### Finding the biaxial strain in the (0001) plane that gives HfTiSn3Se5S5 (P3m1) a chosen volume per atom

At what biaxial strain in the (0001) plane is the volume per atom of HfTiSn3Se5S5 (P3m1) equal to 22.754 Å³, within 0.040 Å³? PBE+D3(BJ) calculations in VASP give the answer. Runs are possible only at the following settings: -2.25, -1.5, -0.75 and 0 %.

At 0 % the result is 22.998 Å³. So far the result is too high. Because stretching a crystal usually gives it more volume, the search moves to −0.75 %, which gives 22.769 Å³. This is within the tolerance of the target, so the search ends.